## Searching among crystals that contain arsenic for a crystal with a chosen band gap

This search looks among 14 crystals that contain arsenic for a band gap of 1.48 eV within 0.09 eV. Each candidate is calculated in turn with PBE+D3(BJ) in the unnamed plane-wave code.

Earlier calculations already provide volume per atom for all candidates, summarised in this table.

| candidate | structure | volume per atom (Å³) |
|---|---|---|
| BAs | zinc blende | 13.51 |
| As2Se | I4_1/amd | 21.07 |
| BaMgAsF | P4/nmm | 22.71 |
| Rb2As | I4/mmm | 36.64 |
| In3As | P4/mmm | 24.37 |
| TaAs | I4_1md | 17.04 |
| RbAs2 | R-3m | 30.66 |
| Na2AgAsF6 | I4mm | 17.22 |
| PtAs2 | Pa-3 | 17.92 |
| SnAs2Se2 | P-3m1 | 28.45 |
| AsPH8C4S2O | P-1 | 11.34 |
| Na2AgAsF6 | Fm-3m | 16.89 |
| NbAs | I4_1md | 17.09 |
| RbAs8 | P-3m1 | 35.59 |

Guiding the choice is a rule from earlier results for crystals that contain arsenic: as volume per atom rises, band gap mostly falls. The search begins with SnAs2Se2, which gives 0.00 eV. Too low. Next is Na2AgAsF6 (I4mm), whose volume per atom of 17.22 Å³ is smaller, with a result of 2.37 eV. Joining the last two results by a straight line gives a volume per atom of about 21.44 Å³. As2Se, with 21.07 Å³, is nearest among those left and yields 0.00 eV. From the last two results, a straight line points to a volume per atom of about 18.67 Å³. Closest to that is PtAs2, with 17.92 Å³, which gives 0.26 eV. Closest so far is Na2AgAsF6 (I4mm), at 2.37 eV. Based on the results and the search rule, the wanted volume per atom lies between 17.22 Å³ and 17.92 Å³, but none of the candidates still untried falls there. The search is therefore closed without a match.